### Determination of the biaxial strain in the (001) plane at which NaLiIn4Ag2S8 (C2) reaches a target band gap

Objective: find the biaxial strain in the (001) plane at which the band gap of NaLiIn4Ag2S8 (C2) reaches 1.18 eV within 0.01 eV. Each run is a PBE calculation in VASP. The crystal structures were relaxed beforehand with PBEsol. Runs are available only at the following settings: 0, +1.5, +3 and +4.5 %.

The initial calculation at 0 % yields 1.21 eV.

The initial run, at the outermost available setting, gave a value that is too high. One side of the range is left. +3 % is tried next and yields 1.11 eV.

A straight line through the two most recent results crosses the target at approximately +0.9 %. Calculated at +1.5 %: 1.19 eV.

This meets the target within the tolerance, which concludes the search.